# Determination of the biaxial strain in the (0001) plane at which Si4Ge (R3m) attains a target minimum direct gap

The aim was to find the biaxial strain in the (0001) plane at which the minimum direct gap of Si4Ge (R3m) reached 0.86 eV within 0.03 eV. This was determined from PBEsol calculations in VASP. The grid of settings comprised -1.5, -0.75, 0, +0.75 and +1.5 % only.

A first calculation was made at -1.5 % and gave 1.42 eV. Since the result from the extreme setting used first was too high, all remaining candidates lay on one side of it. The run with -0.75 % followed and yielded 1.33 eV.

Since the previous step was in the correct direction but too small, a run at +0.75 %, further along, was carried out. It yielded 1.05 eV. A straight line through the last two runs reached the target at about +1.77 %. The nearest available setting was +1.5 %, which gave 0.86 eV. The value was within the tolerance, and the search was complete after four runs.